**Crystals of three elements screened for maximum zone-centre phonon frequency without LO shift**

To identify a crystal with a maximum zone-centre phonon frequency without LO shift of 330.2 cm⁻¹ (tolerance 30.0 cm⁻¹) among 14 crystals of three elements, candidates were calculated sequentially with revPBE+D3(BJ) in CP2K 2026.2. Values of mean nearest-neighbour distance for each candidate, from earlier calculations, are listed below.

```
candidate         structure  mean nearest-neighbour distance (Å)
In2AsN                P-4m2                               2.3380
ZnGeN2                  R3m                               1.8776
TlSbI4                 Cmmm                               3.0821
LaAlO3     cubic perovskite                               2.0464
Ba2SbI               P4/mmm                               3.4695
AgIO4                 I-42m                               1.9600
SiPbAs2                 R3m                               2.4429
Hg4Te3Se              P-43m                               2.7455
BiClO                P4/nmm                               2.5920
BiTeCl               P6_3mc                               2.9898
GaB3P4                P-43m                               2.0227
CaSeO4                F-43m                               1.9116
Al2BiP                 R-3m                               2.6082
SiGeO4                 Cmmm                               1.8115
```

The selection uses a trend from earlier results for crystals of three elements: where the mean nearest-neighbour distance is larger, the maximum zone-centre phonon frequency without LO shift is mostly lower.

For AgIO4, the first candidate, the calculated maximum zone-centre phonon frequency without LO shift is 695.3 cm⁻¹. Since the value is above the target, Al2BiP is chosen next for its larger mean nearest-neighbour distance of 2.6082 Å. It yields 317.3 cm⁻¹. This meets the target of 330.2 cm⁻¹, so the search ends with this crystal after two runs.